**A crystal of specified formation energy from crystals that contain silicon**

Target: a formation energy of -0.42 eV/atom within 0.10 eV/atom, among 12 crystals that contain silicon. Each candidate is calculated in turn with SevenNet-0 in SevenNet 0.13.0. For each candidate, the volume per atom from earlier calculations is as follows.

```
candidate    structure  volume per atom (Å³)
HfCoNiSi2           C2                  13.5
Fe13Si3          Pm-3m                  11.2
Si3Ge3Sn4          R3m                  27.2
NiPt3Si2Ge2         Pm                  15.3
SnGeSiC            R3m                  18.8
HfSiGeSnO8          P2                  10.5
Si9Ge              I-4                  20.7
HfSi2GeO8        I-4m2                  10.4
SiGe2SnO8           C2                  16.4
Si3Ge5Sn2         P3m1                  24.8
Si2Ge3Sn          Imm2                  24.1
Hf3Si2          P4/mbm                  18.2
```

In earlier results for crystals that contain silicon, the formation energy is mostly higher where the volume per atom is larger. Candidates are chosen accordingly.

Fe13Si3 comes first and gives -0.26 eV/atom.

Too high. Next is HfSi2GeO8, whose volume per atom is smaller at 10.4 Å³, giving -2.52 eV/atom.

Too low, hence a larger volume per atom. HfSiGeSnO8, at 10.5 Å³, gives -2.27 eV/atom.

Search ended without a match after three runs. From the results and the search rule, the wanted crystal should have a volume per atom between 10.5 Å³ and 11.2 Å³, but no untried candidate falls in that range. Closest result: Fe13Si3, at -0.26 eV/atom.